## Locating a chosen formation energy within crystals of space group Pmmm that contain fluorine

This section describes how I searched 10 crystals of space group Pmmm that contain fluorine for a formation energy of −2.2762 eV/atom (within 0.0700 eV/atom), computing the formation energy for each candidate in turn with PET-MAD-S 1.6 in UPET 0.3.1. The table below gives the volume per atom of every candidate, taken from earlier calculations.

```
candidate	volume per atom (Å³)
CsCdIF2	26.57
HfPb3F10	13.95
KAlAgF5	14.97
SnPb3F10	13.88
Sn2BrNF4	21.08
Zr2Pb2N3F3	15.08
ZrPb3F10	14.00
TiPb3F10	13.48
Y2PCl2F	25.34
Sn2INF4	22.77
```

In earlier results for crystals of space group Pmmm that contain fluorine, the ones whose volume per atom is larger mostly have a formation energy that is higher. This trend, which I apply only within crystals of space group Pmmm that contain fluorine, guided the choice. The formation energy of HfPb3F10, the first candidate, is −3.0598 eV/atom. Because this is too low, I picked Sn2BrNF4 next, with a larger volume per atom (21.08 Å³). The calculation yields −1.2270 eV/atom. The last two results, joined by a straight line, point to a volume per atom of about 17.00 Å³. Among those left, Zr2Pb2N3F3 is closest, at 15.08 Å³. It yields −1.7415 eV/atom. The value is above the target. Moving to a smaller volume per atom, I calculated ZrPb3F10, whose volume per atom is 14.00 Å³, and found −3.0531 eV/atom. A straight line through the last two results puts the target at a volume per atom of about 14.64 Å³. Of the remaining candidates, KAlAgF5 comes nearest (14.97 Å³), and it gives −3.0123 eV/atom. I stopped the search at this point. The results and the search rule put the wanted volume per atom between 14.97 Å³ and 15.08 Å³, but no untried candidate lies in this interval. Of the crystals I computed, Zr2Pb2N3F3 came closest, at −1.7415 eV/atom.